Searching among crystals that contain tungsten for a chosen entropy at 298 K

Among 10 crystals that contain tungsten, a crystal with an entropy at 298 K of 21.79 J/(K·mol of atoms) is sought, with a tolerance of 0.50 J/(K·mol of atoms). Each candidate is calculated in turn, using PET-OMAD-S in UPET.

For all candidates, the mean atomic mass is known in advance. It is listed in the following table.

```
candidate,structure,mean atomic mass (u)
WSi2,P6_222,80.00
NbWMo2,Heusler,117.16
TaW2N3,R32,98.44
CaWO4,I4_1/a,47.99
NbW2,I4/mmm,153.53
PtW,Pmma,189.46
WGe3O8,Immm,44.14
WPbO4,I4_1/a,75.84
WSi2,I4/mmm,80.00
WMo,CsCl type,139.90
```

Earlier results for crystals that contain tungsten show that those with a higher mean atomic mass mostly have a higher entropy at 298 K. This guides the choice of candidates. The first candidate, NbWMo2, gives 29.71 J/(K·mol of atoms). The result is above the target. The next candidate, WGe3O8, has a lower mean atomic mass of 44.14 u and gives 16.84 J/(K·mol of atoms). A straight line through the last two points indicates a mean atomic mass of about 72.22 u, and WPbO4, whose mean atomic mass of 75.84 u is the nearest among the rest, returns 28.15 J/(K·mol of atoms). A straight line through the last two results puts the target at a mean atomic mass of about 58.01 u. Of the crystals left, CaWO4 comes nearest (47.99 u) and gives 21.93 J/(K·mol of atoms). This value is within the tolerance. The search thus ends after four runs with this crystal.